The aim is to find the share of Pt replaced by Pd at which the density of LiCdPt6 (P4/mmm) equals 10.34 g/cm³ to within 0.40 g/cm³. Calculations were performed with r2SCAN in the unnamed plane-wave code. Within this data set, the setting takes the values 0, 25, 58.3, 83.3 and 100 % only.

The search starts at 58.3 %, with a result of 13.48 g/cm³. Since the result exceeds the target and one run does not indicate the direction, a second calculation was made at 0 %. It yields 17.65 g/cm³. Moving in the opposite direction, to 83.3 %, gives 11.66 g/cm³. Moving on in the same direction to 100 % gives 10.43 g/cm³. The deviation from the target of 10.34 g/cm³ is within the tolerance, and the search ends after four runs.